The target is a band gap of 8.06 eV for BeO (wurtzite), with a tolerance of 0.03 eV. We vary the pressure and compute each setting with PBEsol in Quantum ESPRESSO. Runs are possible only at 0, 3, 6 and 12 GPa, and the search therefore stays within this set.

We begin with a run at 6 GPa. It gives 7.80 eV. Too low. A single run gives no direction, so we add a run at 0 GPa, which yields 7.52 eV. A straight line through the two latest runs points to about 11.6 GPa. The closest available setting, 12 GPa, returns 8.05 eV. The value falls within the tolerance. We stop the search.